Searching crystals that contain oxygen for a target band gap

Which of 8 crystals that contain oxygen has a band gap of 0.932 eV, within 0.100 eV? We calculate the band gap for one candidate at a time with PBEsol in ABINIT. The following table gives the formation energy of the candidates, taken from earlier calculations.

| candidate | structure | formation energy (eV/atom) |
|---|---|---|
| ZrHfO4 | Cmmm | -3.5140 |
| YGaO3 | cubic perovskite | -2.5418 |
| TcO2 | fluorite | -1.2316 |
| MgZn4O5 | R3m | -1.7043 |
| KScTi2O6 | I-42m | -2.9778 |
| Na2SiO3 | Cmc2_1 | -2.3957 |
| Al3InO6 | Cm | -2.4665 |
| LuTa2AlO8 | P2 | -3.1189 |

Among crystals that contain oxygen, a higher formation energy has mostly gone with a smaller band gap in earlier results. The search uses this to choose candidates.

For LuTa2AlO8, the first candidate, the calculation gives 3.634 eV.

The value is too high. MgZn4O5, with a higher formation energy of -1.7043 eV/atom, comes next and gives 0.958 eV.

This crystal meets the target of 0.932 eV, and the search stops here.